**Mean nearest-neighbour distance of Ge3N4 (P6_3/m) as a function of share of Ge replaced by Sn**

The aim is to set the share of Ge replaced by Sn so that Ge3N4 (P6_3/m) reaches a mean nearest-neighbour distance of 1.9739 Å, to within 0.0100 Å. Calculations with PBEsol in the unnamed plane-wave code are used for this. The available settings are 0, 33.3, 66.7, 83.3 and 100 %. No others can be run.

The first run is at 33.3 %. It gives 1.8660 Å. The result lies below the target, and one run gives no direction. So we also run at 0 %, which gives 1.8370 Å. The last step was in the wrong direction. We try 66.7 % instead, on the other side, which gives 1.9230 Å. Closer, but not there yet. Going further, to 100 %, gives 2.0299 Å. A linear estimate from the last two points puts the target near 83 %. We run at 83.3 %, the closest setting on offer, and get 1.9789 Å. That lies within the tolerance. The search is complete after five runs.